Which biaxial strain in the (010) plane brings the minimum direct gap of W3MoS8 (Pmm2) to 1.69 eV, give or take 0.02 eV? The calculations below, done with G0W0@PBE in VASP, settle it. The crystal structures had been relaxed with PBE+D3(BJ) before these calculations. Settings other than -3.6, -2.4, -1.2 and 0 % could not be run, so only those values are covered.

A first run at 0 % yields 1.89 eV. With the first run at the end of the range already too high, the search could only move one way. Running −1.2 % gave 1.78 eV. Linearly, the last two runs point to about −2.2 %. I used −2.4 %, the nearest setting, and got 1.68 eV. That matches 1.69 eV within tolerance, so the search is done.